The search covers 9 single layers, with a target electron affinity of 2.050 eV and a tolerance of 0.070 eV. Calculations are made with PBE0@PBE in GPAW, one candidate at a time. The crystal structures were relaxed with LDA before these calculations.

Earlier calculations give the following values of band gap for the candidates.

```
candidate	band gap (eV)
In2Se3	2.742
As2Se3	1.880
MgSn2O3	3.891
InS	3.466
Bi2Se3	2.365
InTe	2.532
InSe	3.116
Sb2Se3	1.873
MgPb2O3	4.427
```

Earlier results for single layers show that those with a larger band gap mostly have a smaller electron affinity. This is used to guide the choice of candidates.

1. The first candidate is InS, with an electron affinity of 3.052 eV.
2. Too high. A larger band gap is chosen next, that of MgPb2O3 (4.427 eV), which yields 1.363 eV.
3. A straight line through the last two points meets the target at a band gap of about 4.036 eV. The nearest remaining crystal is MgSn2O3 (3.891 eV), which gives 2.038 eV.

The search among the crystals ends here, since this one fulfils the condition.